Using VASP 6.6.1 at the r2SCAN level, we search for the pressure that brings the band gap of Si5Ge (Imm2) to 0.72 eV within 0.01 eV. Before the present calculations, each structure was relaxed with PBEsol. Runs are available at 0, 2, 4, 6 and 8 GPa and at no intermediate values.

Initially, at 0 GPa, the value is 0.76 eV. Here the first setting, taken from one end of the range, gave too high a result. Consequently, the search moves to 2 GPa, which gives 0.72 eV. Reaching 0.72 eV at 2 GPa, the calculation meets the target.